You wanted to know at which biaxial strain in the (0001) plane TaVC2 (R-3m) has a density of 10.31 g/cm³, to within 0.01 g/cm³. I ran PBE in Quantum ESPRESSO at several settings to find out. Keep in mind that the calculations can only be done at -0.5, 0, +0.5 and +1 %.

The run at 0 % came first, with 10.46 g/cm³.

With the current value too high, and given that stretching a crystal usually lowers its density, the sensible next step was +1 %. It produced 10.32 g/cm³.

Since that falls inside the tolerance, no further runs were needed. In total it took two runs.